# In search of the right pressure: the lattice parameter c of TiTa2Nb2Ru5 (P4/mmm)

At which pressure does the lattice parameter c of TiTa2Nb2Ru5 (P4/mmm) reach 16.4959 Å, within 0.0100 Å? Calculations with r2SCAN in VASP 6.6.1 are used to answer this question. Calculations are available only at the following settings: 0, 2.5, 5 and 7.5 GPa.

The first run, at 7.5 GPa, gives 16.4029 Å.
It is well established that pressure usually shortens the lattice parameters. As the current result was too low, the setting 5 GPa was the sensible next choice, and it returned 16.4619 Å.
Drawing a straight line through the last two points places the target near 3.6 GPa. The run is made at 2.5 GPa, the nearest possible setting, and returns 16.5234 Å.
The search ended without a match. The target of 16.4959 Å falls between the results for the adjacent settings 2.5 GPa and 5 GPa, but both miss it by more than the tolerance allows. The nearest result came from 2.5 GPa, with 16.5234 Å. Interpolating linearly between the two suggests the target would be reached at about 3.6 GPa.